**Density of V4InC3 (P6_3/mmc) as a function of biaxial strain in the (0001) plane**

We look for the biaxial strain in the (0001) plane at which V4InC3 (P6_3/mmc) has a density of 6.50 g/cm³. A deviation of up to 0.02 g/cm³ is accepted. Each run is a PBE calculation with Quantum ESPRESSO 7.5. The list of possible settings is fixed: 0, +1.5, +3 and +4.5 %. Runs at other settings are not possible.

The search begins at 0 %, with a result of 6.62 g/cm³. The last result is too high. The relevant physics is that stretching a crystal usually lowers its density. +1.5 % lies on the side this suggests. Its result is 6.49 g/cm³. This value is close enough to the target of 6.50 g/cm³. The search took two runs. If exactly 6.50 g/cm³ is needed, interpolation points to about +1.38 %.